**Finding a crystal with a required band gap among crystals of space group P-1**

In this example we ask which of 10 crystals of space group P-1 has a band gap of 1.1 eV, within 0.1 eV. The band gap is calculated for one candidate at a time, using r2SCAN+D3(BJ) in GPAW 26.7.0.

For every candidate the mean atomic mass is already known, as listed in the following table.

```json
[
  {"candidate": "Sb2Te2Se", "mean atomic mass (u)": 116},
  {"candidate": "ZrHf3Se8", "mean atomic mass (u)": 105},
  {"candidate": "Hf2TeSeS2", "mean atomic mass (u)": 105},
  {"candidate": "CuGeH12N2O6", "mean atomic mass (u)": 12},
  {"candidate": "CuSiH12N2O6", "mean atomic mass (u)": 10},
  {"candidate": "ZrHfCl8", "mean atomic mass (u)": 55},
  {"candidate": "CuPbH12N2O6", "mean atomic mass (u)": 18},
  {"candidate": "CuSnH12N2O6", "mean atomic mass (u)": 14},
  {"candidate": "Al2Ge4O11", "mean atomic mass (u)": 31},
  {"candidate": "BiSbS4", "mean atomic mass (u)": 76}
]
```

Earlier results for crystals of space group P-1 show that those with a higher mean atomic mass mostly have a smaller band gap. We use this trend to guide our choice. The first candidate is CuSnH12N2O6, with a calculated band gap of 1.7 eV. Since the value is too high, the next candidate should have a higher mean atomic mass. We take Al2Ge4O11 (31 u) and find 3.0 eV. This is a step in the wrong direction, although the rule of thumb suggested otherwise. The mean atomic mass is clearly not all that counts, as the case of Al2Ge4O11 shows. We are above the target, so we look for a higher mean atomic mass. The choice falls on Hf2TeSeS2, with 105 u, which gives 0.6 eV. This is too low, so we next choose a crystal with a lower mean atomic mass: BiSbS4, whose mean atomic mass is 76 u. It gives 1.1 eV. With this result we have found the crystal we were looking for, and no further candidates need to be examined.